The task: find one of 13 films that contain oxygen whose ionisation energy is 7.3 eV, within 0.2 eV. We calculate candidates one by one with vdW-DF-cx in VASP. PBE provides the relaxed structures. The calculations here start from them. For each candidate, earlier calculations provide the band gap. We list these values below.

```
candidate     crystal structure    film  band gap (eV)
Cu2O(111)                 Pn-3m   7.5 Å           0.55
MgTiO3(0001)                R-3  18.7 Å           2.05
SiGeO4(110)              C222_1  15.2 Å           3.94
HfO2(001)                rutile  19.4 Å           3.42
ZrO2(100)              P4_2/nmc   3.6 Å           3.60
LaYO3(11-20)               P3m1   7.6 Å           2.43
In2O3(010)                 Pbcn  11.2 Å           0.25
MgPbO2(100)              P4/nmm   8.0 Å           0.39
HfSnO4(101)            I4_1/amd   9.7 Å           1.90
HfTiO4(010)                  Pc  15.0 Å           2.83
YNbO4(001)                 P2/c  10.6 Å           3.43
ZnO(10-10)             wurtzite   5.7 Å           1.30
SiO2(001)              P4_12_12  10.6 Å           3.61
```

The choice follows a trend from earlier results for films that contain oxygen: a larger band gap mostly comes with a higher ionisation energy. MgTiO3(0001) goes first. It gives 4.4 eV. This is too low. So we pick a crystal with a larger band gap: SiGeO4(110), with 3.94 eV. It gives 8.3 eV. A straight line through the last two results puts the target at a band gap of about 3.46 eV. YNbO4(001) comes nearest among those left, with 3.43 eV. It gives 7.3 eV. That matches the target of 7.3 eV, and we stop here after three runs.